**Which of the crystals of space group Amm2 reaches the wanted band gap**

Among 9 crystals of space group Amm2, which has a band gap of 2.847 eV, within 0.200 eV? To find out, we calculated the band gap of one candidate at a time with GLLB-SC in GPAW 26.7.0. Before these calculations, the structures were relaxed with a different method, HSE06. Before the search, the mean atomic mass of each candidate was already available. It is listed below.

| candidate | mean atomic mass (u) |
|---|---|
| Al3BP4 | 27.0 |
| Li8SiSnO8 | 18.4 |
| Sc3AlN4 | 27.2 |
| Al3InP4 | 40.0 |
| B8SbAsP6 | 29.3 |
| ScAl3N4 | 22.7 |
| Li8ZrSnO8 | 21.9 |
| BaTiO3 | 46.6 |
| Al3GaP4 | 34.3 |

Among crystals of space group Amm2, a higher mean atomic mass mostly goes with a smaller band gap, according to earlier results. This guides which candidate to try next.

A first calculation for Sc3AlN4 gives 4.551 eV.

This is too high, so the next candidate should have a higher mean atomic mass. We chose Al3GaP4, with a mean atomic mass of 34.3 u, which gives 2.733 eV.

The calculation for Al3GaP4 gives 2.733 eV, which is close enough to 2.847 eV. This took two runs in all.